Screening crystals that contain iron for a target volume per atom

This section follows a search through 11 crystals that contain iron for a volume per atom of 11.47 Å³, with a tolerance of 0.20 Å³, where each candidate was calculated in turn with PET-OMat-S in UPET. The candidates are listed below together with their mean atomic mass, known in advance.

```
candidate    structure  mean atomic mass (u)
Fe2Ni4PdIr        Pmmm                  80.6
ZrInFeCo         F-43m                  80.2
FePdPt2         P4/mmm                 138.1
Mn3Fe3Si2        P-6m2                  48.6
Al2FeRuO6           R3                  30.7
CrFeTe2           Imm2                  90.8
Fe2Ni3           P-3m1                  57.6
FeI3O9            P6_3                  44.7
Fe2CoCu           Pmmm                  58.5
GaFe3       Cu3Au type                  59.3
AlFeCo3Pd3       P-4m2                  72.4
```

For crystals that contain iron, previous results indicate that the volume per atom is mostly larger when the mean atomic mass is higher, and the search made use of this.

GaFe3 is taken first, and its volume per atom comes to 12.21 Å³. Being too high, the result leads to Mn3Fe3Si2, a candidate with a lower mean atomic mass of 48.6 u. Its calculation gives 11.26 Å³. As the result falls short of the target, Fe2Ni3, with a higher mean atomic mass of 57.6 u, is calculated next and gives 11.14 Å³. With Fe2Ni3, the value moves away from the target rather than toward it, so the mean atomic mass cannot be the whole story. The search therefore continues. Being too low, the result leads to Fe2CoCu, a candidate with a higher mean atomic mass of 58.5 u. Its calculation gives 11.43 Å³. This is the crystal that was sought, and the search ends here.